### Searching crystals of three elements for a target Sommerfeld coefficient

Which of 12 crystals of three elements has a Sommerfeld coefficient of 1.066 mJ/(K²·mol of atoms), within 0.060 mJ/(K²·mol of atoms)? The Sommerfeld coefficient is calculated for one candidate at a time with PBEsol+DMFT in w2dynamics. Before these calculations, the structures had been relaxed with a different method, r2SCAN+D3(BJ). DMFT describes the paramagnet at 600 K.

For each candidate, the quasiparticle mass enhancement is already known from previous calculations and is listed below.

```
candidate  structure  mass enhancement
VSn3Se8        P-3m1             1.986
NbSO              Pm             1.107
NbBSe           R-3m             1.055
TaNbS4         P-3m1             1.090
Nb2WS6         P-6m2             1.145
Hf3TiTe8        R-3m             1.093
VSb2S6            R3             1.183
NbSnS4          P2/m             1.142
HfNb2Te6       P-31m             1.155
TiWS4             Cm             1.042
TiTeSe        P2_1/m             1.128
TiPtTe4         P2/m             1.214
```

Earlier results for crystals of three elements show that those with a larger quasiparticle mass enhancement mostly have a larger Sommerfeld coefficient. The next candidate is chosen with this in mind. The first candidate is Hf3TiTe8, with a calculated Sommerfeld coefficient of 0.752 mJ/(K²·mol of atoms). The result is below the target. The search therefore moves to a crystal with a larger quasiparticle mass enhancement, VSb2S6 (1.183), which gives 1.430 mJ/(K²·mol of atoms). By a straight line through the two latest results, the target lies near a quasiparticle mass enhancement of 1.135. So next is NbSnS4, at 1.142: 1.502 mJ/(K²·mol of atoms). The result for NbSnS4 moved away from the target, against the rule of thumb, so the quasiparticle mass enhancement is not all that decides the outcome. The search continues. Because the value is too high, the search turns to NbSO, which has a smaller quasiparticle mass enhancement (1.107). The calculation gives 1.031 mJ/(K²·mol of atoms). With this result inside the tolerance, the crystal is identified, and the workflow stops after four runs.